## Finding the share of S replaced by Se that gives BaS (rock salt) a chosen density

At which share of S replaced by Se does the density of BaS (rock salt) reach 4.637 g/cm³, within 0.030 g/cm³? Calculations with PET-OMat-S in UPET 0.3.1 answer this. Calculations are available only at the following settings: 0, 25, 50, 75 and 100 %.

At 25 %, the first calculation gives 4.346 g/cm³.

The result is too low, but one run says nothing about the direction. A second run at 75 % gives 4.656 g/cm³.

This is within the tolerance of the target, so the search ends here.